The aim is the biaxial strain in the (11-20) plane at which WMo2N3 (P-6m2) has an in-plane stress of -8.3 GPa, to within 2.0 GPa. Calculations use r2SCAN in VASP. The choice is limited to -2, -1, +1 and +2 %, since calculations are possible at these settings and at no others.

First, -2 %: the run gives -16.5 GPa.

It is known that more stretching needs more tensile stress. Because the current value is too low, the next run used +1 % and obtained 7.4 GPa.

A linear estimate puts the target at roughly -1.0 %, so the next run is at -1 %, the closest setting. It gives -8.1 GPa.

Since the result is within the tolerance, the search ends.